The question was which of 12 films with (100) faces would reach an ionisation energy of 7.9 eV, to within 0.1 eV. To answer it, the ionisation energy was calculated for one candidate after another with PBEsol, using GPAW.

Earlier calculations had given the band gap for each candidate, as shown in the following table.

| candidate | crystal structure | film | band gap (eV) |
|---|---|---|---|
| AlGa4As5(100) | I-4 | 9.0 Å | 0.79 |
| Zn2CdSeS2(100) | I-4m2 | 9.9 Å | 1.71 |
| Al2InP3(100) | I-4m2 | 4.0 Å | 1.85 |
| Si3Sn(100) | Pmma | 7.9 Å, H-capped | 0.86 |
| ZrTiO4(100) | C2 | 4.9 Å | 3.90 |
| LiGaS2(100) | Pmn2_1 | 5.7 Å | 2.20 |
| In2BSb3(100) | Imm2 | 4.2 Å | 0.83 |
| HfTiO4(100) | Pmn2_1 | 7.8 Å | 3.94 |
| SiSn(100) | Pmm2 | 6.3 Å, H-capped | 1.32 |
| PbBr2(100) | rutile | 14.1 Å | 2.67 |
| Al5AsP4(100) | Imm2 | 7.8 Å | 1.28 |
| Sr2HfSnO6(100) | I4/m | 11.4 Å | 2.75 |

The choice was guided by earlier results for films with (100) faces, in which a larger band gap was mostly found together with a higher ionisation energy.

The first calculation was for Zn2CdSeS2(100), and the result was 5.8 eV.

Because the result was too low, the search turned to a larger band gap. ZrTiO4(100), with a band gap of 3.90 eV, gave 7.9 eV.

This identified the crystal that had been sought, so no more candidates were checked.